The question considered here is which pressure brings the mean nearest-neighbour distance of Cu2AsCl (P3m1) to 2.3505 Å, to within 0.0020 Å. It is answered by calculations in GPAW 26.7.0 with r2SCAN. Runs were possible at 0, 1.5, 3 and 4.5 GPa only, and the discussion below is confined to these settings.

The search begins at 1.5 GPa, where the result is 2.3626 Å.

At 3 GPa, the calculation gives 2.3496 Å. This setting was selected because the preceding value was too high and because pressure usually brings the atoms closer together. As this value is within the tolerance of the target, the search is concluded, having required two runs in total.